The question addressed here is at which biaxial strain in the (001) plane the strain normal to the plane of TiTaSiGe (Pmmm) comes to 1.4 %, allowing a deviation of 0.2 %. Calculations with r2SCAN, run in GPAW, are used to answer it. Runs can be carried out at -2, -1, +1 and +2 % and at no other settings.

The initial run is made at -1 % and gives 1.0 %.

The value so far was too low, and since a crystal that is stretched in a plane usually gets thinner across it, the search moved to -2 %, which gave 2.0 %.

Although the target of 1.4 % lies between the results of -2 % and -1 %, which are neighbours among the available settings, neither result is within the tolerance, so no setting was found. Of the two, -1 % is closer, at 1.0 %, and a straight line through both results reaches the target near -1.4 %.